### Matching a wanted ionisation energy among films that contain aluminium

The question is which of 11 films that contain aluminium has an ionisation energy of 7.389 eV, within 0.100 eV. The ionisation energy is calculated with r2SCAN in VASP, for one candidate at a time. The structures used here come from an earlier relaxation with PBE. Earlier calculations give the band gap for every candidate. They are listed below.

| candidate | crystal structure | film | band gap (eV) |
|---|---|---|---|
| AlH3(010) | Pnnm | 7.4 Å | 3.55 |
| Al2InSb2As(11-20) | P3m1 | 6.6 Å | 0.44 |
| Al5As2P3(11-20) | R3m | 7.9 Å | 1.60 |
| Al6SbAs4P(010) | Cm | 18.4 Å | 1.13 |
| ScAlGaN3(010) | Imm2 | 8.8 Å | 2.37 |
| AlInSbP(11-20) | P3m1 | 8.6 Å | 1.53 |
| AlGa2In3N6(10-10) | P31m | 5.1 Å | 0.86 |
| NbAlO4(010) | Cmmm | 13.2 Å | 2.06 |
| Li3Al2GaO6(10-10) | P31m | 9.3 Å | 2.58 |
| Al2CO(010) | Ima2 | 7.8 Å | 0.91 |
| Al2Ga3P5(11-20) | R3m | 7.8 Å | 1.63 |

The choice is guided by earlier results. For films that contain aluminium, those with a larger band gap mostly show a higher ionisation energy.

1. Al2Ga3P5(11-20) is the first candidate. Its ionisation energy is 5.806 eV.
2. The result is too low. The next candidate is AlH3(010), with a larger band gap of 3.55 eV. It gives 7.344 eV.

This crystal fits. Two runs were made in all.